# Search over biaxial strain in the (0001) plane for a target density in AlAuO2 (P6_3/mmc)

For AlAuO2 (P6_3/mmc), the goal is a density of 9.54 g/cm³ within 0.01 g/cm³, and the biaxial strain in the (0001) plane that gives it is sought through PBEsol calculations in GPAW. Only the settings -1, -0.5, 0, +0.5 and +1 % were available for the runs.

At +0.5 %, the first run yields 9.39 g/cm³.

It is known that stretching a crystal usually lowers its density. With the current value too low, this points to 0 %, and the result there is 9.47 g/cm³.

The last two runs, joined by a straight line, point to about −0.44 %. The run is made at −0.5 %, the nearest available setting, with a result of 9.54 g/cm³.

Here the target of 9.54 g/cm³ is met within the tolerance, after three runs in total.

For reference, each run described above appears in the following table, in order of execution.

| strain (%) | density (g/cm³) |
|---|---|
| 0.5 | 9.39 |
| 0 | 9.47 |
| −0.5 | 9.54 |